At what biaxial strain in the (110) plane does the minimum direct gap of GeO2 (rutile) come to 3.12 eV, within 0.02 eV? Calculations with HSE06@PBE in GPAW answer this. Before these calculations, all structures were relaxed with PBEsol. The available settings are limited to 0, +0.5, +1 and +1.5 %.

The first calculation is done at 0 %. It comes out at 3.41 eV. The first run already used a setting at one end of the range, and its result came out too high. That leaves only the settings on one side, so the next run uses +1 %, which gives 3.13 eV. The search is complete after two runs. The setting +1 % gives 3.13 eV, which meets the target of 3.12 eV.